A search over crystals that contain zinc for a given minimum direct gap

Using HSE06 in the unnamed plane-wave code, the minimum direct gap of 12 crystals that contain zinc is calculated one at a time until one comes to 4.75 eV, within 0.20 eV. Below, each candidate is listed with its mean atomic mass, which was known beforehand.

```
candidate            mean atomic mass (u)
ZnGeO3 (Pnma)                        37.2
Cu2ZnSnS4 (I-42m)                    54.9
MgZn2Hg2Te5 (I-4m2)                 119.4
ZnGeP2 (I-42d)                       50.0
ZnSiO3 (R-3)                         28.3
Zn2Cd3Te3S2 (R3m)                    91.5
ZnGeO3 (R-3)                         37.2
Zn2HgS3 (P1)                         71.3
ZnO (R3m)                            40.7
ZnS (rock salt)                      48.7
ZnSnO3 (R-3)                         46.4
TiZnO3 (R-3)                         32.2
```

For crystals that contain zinc, earlier results suggest that the mean atomic mass and the minimum direct gap mostly move in opposite directions: a higher mean atomic mass tends to mean a smaller minimum direct gap. I chose the candidates with this in mind.

Starting with MgZn2Hg2Te5, the result was 1.12 eV. Too low, so the search moved to a lower mean atomic mass. The next candidate, Cu2ZnSnS4 with 54.9 u, gave 1.26 eV. The value is too low, so the next choice was ZnSiO3, whose mean atomic mass is lower at 28.3 u. It came out at 6.15 eV. That is too high, so the next candidate has a higher mean atomic mass: ZnGeP2, with 50.0 u. It gave 2.06 eV. The result lies below the target. The next candidate was ZnGeO3 (Pnma), with a lower mean atomic mass of 37.2 u, and it gave 4.00 eV. A straight line through the last two results puts the target at a mean atomic mass of about 32.3 u. Of the candidates left, TiZnO3 comes nearest, at 32.2 u, and it gave 4.89 eV. Since that is close enough to 4.75 eV, this crystal is the one the search was meant to find, and the search ends after six runs.